The shear strain between [001] and [110] at which the band gap of BaSrTi2O6 (Fm-3m) reaches 1.67 eV, within 0.01 eV, is determined from optB88-vdW calculations performed with CP2K. The accessible settings were limited to 0, +1.12, +2.25 and +3.38 %, and no intermediate values were considered.

At +1.12 %, a value of 1.70 eV is obtained. This exceeds the target, and with only one run available the direction of change is unknown. A run at +3.38 % gives 1.64 eV.

Linear estimation based on the last two runs gives a setting of about +2.2 %. The run at +2.25 %, the closest available, results in 1.67 eV. The result falls within the tolerance, and the search was terminated at this point.